# Candidate selection for a required density among crystals of three elements

We require a crystal, from 9 crystals of three elements, whose density is 6.06 g/cm³ (tolerance 0.10 g/cm³). Each candidate is calculated in turn with the unnamed plane-wave code at the PBE level. The mean atomic mass of each candidate is already known and is listed below.

| candidate | structure | mean atomic mass (u) |
|---|---|---|
| Ca2PbSe3 | P6/mmm | 87 |
| Na3OF | Pm-3m | 21 |
| Al2BN3 | R-3m | 18 |
| TiMoTe3 | P4/mmm | 105 |
| BaAg2F6 | P1 | 52 |
| LiIrP4 | F-43m | 54 |
| Mg3Zn7S10 | P1 | 43 |
| La3Si2O | P6/mmm | 81 |
| Mg3CdS4 | Pm-3m | 39 |

In crystals of three elements, earlier calculations show the density tending to be higher when the mean atomic mass is higher. Candidates are chosen with this in mind.

The first calculation, for Na3OF, yields 2.02 g/cm³. This is below the target, so a crystal with a higher mean atomic mass was chosen next: TiMoTe3, whose mean atomic mass is 105 u. It gives 6.06 g/cm³. That identifies the crystal sought. The search is complete after two runs.